Locating the biaxial strain in the (001) plane at which LaS (rock salt) attains a prescribed strain normal to the plane

Calculations with PET-OMAD-S in UPET 0.3.1 are used to determine the biaxial strain in the (001) plane at which LaS (rock salt) attains a strain normal to the plane of -0.651 %, to within 0.080 %. The calculations, however, can be carried out only at the settings -2, -1, +1 and +2 %, and the answer must therefore be sought among these values.

The first run, at -2 %, gives 0.401 %. It is known that a crystal that is stretched in a plane usually gets thinner across it. With the current value too high, this fixes the side on which the search must continue, and the run with -1 % returned 0.392 %. This is closer, though not yet close enough, so we continue in the same direction to +1 %, where the result is -0.652 %. This lies within the tolerance, and the search ends here.